The question was at which biaxial strain in its plane the film height of PdTe2 (single layer) reached 1.786 Å, within 0.010 Å. We answered it with PBEsol calculations in VASP 6.6.1. The available settings were -2, -1, 0, +1 and +2 %. No others could be used.

We started at 0 %. The result was 1.687 Å. This was too low. With one run only, the direction was unknown. A run at +2 % gave 1.556 Å. We had gone the wrong way. We turned back and ran at -2 %. It gave 1.814 Å. One result at -2 % was on one side and one at 0 % on the other. We ran at -1 %, between them, and got 1.751 Å. No setting met the tolerance. The target of 1.786 Å lay between the results of two neighbouring settings, -2 % and -1 %. Of the two, -2 % came closer, with 1.814 Å. Joining the two results by a straight line gave about -1.6 % for the target.